**Minimum direct gap of Na2Se (antifluorite) as a function of pressure**

The aim is the pressure giving Na2Se (antifluorite) a minimum direct gap of 2.27 eV, within 0.01 eV, found by PBEsol calculations in VASP 6.6.1. Results are available solely for 0, 1, 2 and 3 GPa.

The search starts at 0 GPa, with 2.01 eV. The next run uses 2 GPa and gives 2.19 eV. It lies on the only remaining side, because the first run, at an extreme setting, was too low. A straight line through the last two runs reaches the target at about 2.9 GPa, and the nearest available setting, 3 GPa, gives 2.27 eV. As this lies within the tolerance, no further runs are needed. The search took three runs.